Question: at which biaxial strain in the (110) plane does the volume per atom of SnO2 (rutile) come to 12.30 Å³, within 0.02 Å³? I answer it with PET-MAD-S 1.6+D3(BJ) calculations in UPET. Only -0.75, 0, +0.75 and +1.5 % can be computed, so I stay with those.

First run, at 0 %: 12.00 Å³. Current result: too low. Because stretching a crystal usually gives it more volume, the next setting is +0.75 %. It gives 12.15 Å³. From a straight line through the last two runs: about +1.50 %. Next run at +1.5 %, the closest I can use. Result: 12.29 Å³. This is close enough to 12.30 Å³. The search ends after three runs.

The runs described above, in the order they were made:

| strain (%) | volume per atom (Å³) |
|---|---|
| 0 | 12.00 |
| 0.75 | 12.15 |
| 1.5 | 12.29 |